Which of 16 crystals of space group R-3 has a band gap of 3.912 eV within 0.200 eV? To answer this, candidates were calculated one after another using SCAN as implemented in GPAW. All calculations used structures that had been relaxed beforehand with PBEsol.

The candidates and their known mean atomic mass are as follows.

| candidate | mean atomic mass (u) |
|---|---|
| Ge | 73 |
| MgTiO3 | 24 |
| MgGeO3 | 29 |
| La4Ti3O12 | 47 |
| Li8PbO6 | 24 |
| CaMgC2O6 | 18 |
| Hf3CN | 112 |
| LiNbO3 | 30 |
| Li8ZrO6 | 16 |
| NaPF6 | 21 |
| TiGeO3 | 34 |
| MnGeO3 | 35 |
| GaInF6 | 37 |
| AlInF6 | 32 |
| NaBiF6 | 43 |
| Y2AlGaO6 | 37 |

Among crystals of space group R-3, a higher mean atomic mass has in earlier results mostly gone with a smaller band gap. The selection of candidates was guided accordingly. The calculation for Ge, the first candidate, gives 0.000 eV. Being below the target, this result points to a lower mean atomic mass. AlInF6, with 32 u, was therefore calculated next and gives 6.119 eV. The last two results, connected by a straight line, point to a mean atomic mass of around 47 u. Of those remaining, La4Ti3O12 lies nearest at 47 u and yields 3.440 eV. A straight line through the last two results puts the target at a mean atomic mass of about 44 u. Of the remaining candidates, NaBiF6 comes closest (43 u), and it gives 3.806 eV. This is the crystal sought, identified after four runs.